Screening of crystals that contain sulfur by maximum zone-centre phonon frequency without LO shift

The aim was to find which of 11 crystals that contain sulfur had a maximum zone-centre phonon frequency without LO shift of 434.3 cm⁻¹, within 30.0 cm⁻¹. The maximum zone-centre phonon frequency without LO shift was calculated with PET-OMat-S in UPET 0.3.1 for one candidate at a time. The following table records the volume per atom of the candidates, taken from calculations made earlier.

| candidate | structure | volume per atom (Å³) |
|---|---|---|
| Zr2InS3 | P-3m1 | 22.3 |
| NiHS2 | Cmcm | 14.3 |
| SnPb2TeS2 | Imm2 | 29.3 |
| Y2MgTiS6 | P-6m2 | 23.6 |
| Ta3SbS10 | P4mm | 38.9 |
| GaInS3 | R3c | 20.8 |
| Mg3HgTe3S | P3m1 | 32.0 |
| ZnAl2S4 | spinel | 18.3 |
| Hg2SeS | Cm | 28.9 |
| MoSO6 | P4/mbm | 11.1 |
| Ag3PS3 | R3c | 22.1 |

In earlier results for crystals that contain sulfur, crystals whose volume per atom was larger mostly had a lower maximum zone-centre phonon frequency without LO shift. Candidates were chosen with this in mind.

For NiHS2, the first candidate, the calculated maximum zone-centre phonon frequency without LO shift was 1067.0 cm⁻¹. To lower the result, a candidate with a larger volume per atom was selected, namely Mg3HgTe3S (32.0 Å³). It gave 347.8 cm⁻¹. By a linear estimate from the two latest results, the target corresponds to a volume per atom of about 29.9 Å³. The closest remaining candidate, SnPb2TeS2 at 29.3 Å³, yielded 187.2 cm⁻¹. Against the expected tendency, SnPb2TeS2 gave a value further from the target, so the volume per atom could not account for everything. To raise the result, a candidate with a smaller volume per atom was selected, namely Ag3PS3 (22.1 Å³). It gave 415.0 cm⁻¹. The value agreed with the target of 434.3 cm⁻¹, so this crystal was taken as the one sought.